Which of 10 crystals that contain tin has a volume per atom of 13.8 Å³, within 0.4 Å³? The candidates were calculated one at a time with vdW-DF-cx in SIESTA to answer this. Each candidate's mean atomic mass, available before the search, appears in the table below.

\begin{tabular}{lr}
\hline
candidate & mean atomic mass (u) \\
\hline
SiGe2Sn (P-4m2) & 73.0 \\
Ge2Sn2Se7S (Cm) & 80.6 \\
Ba3ZrSn2O9 (Cmmm) & 59.0 \\
Ge2SnPb (P-4m2) & 117.8 \\
NiCuSn8 (C222) & 107.2 \\
BaCaSn2O6 (P4mm) & 51.1 \\
PbSnS2 (Pmc2\_1) & 97.5 \\
GeSnS2 (Cmc2\_1) & 63.9 \\
GeSnS2 (Cm) & 63.9 \\
Ni3Ag3Sn2 (P4mm) & 92.1 \\
\hline
\end{tabular}

Among crystals that contain tin, a higher mean atomic mass has mostly gone along with a larger volume per atom in earlier results, which served as a guide in this search.

1. Starting with NiCuSn8, the calculation yields 23.5 Å³.
2. Since the result lies above the target, the next candidate has a lower mean atomic mass. It is GeSnS2 (Cmc2_1), at 63.9 u, and it gives 22.7 Å³.
3. The value is too high, which points to a crystal with a lower mean atomic mass, and BaCaSn2O6, whose mean atomic mass is 51.1 u, yields 14.0 Å³.

This crystal meets the target within the tolerance and ends the search.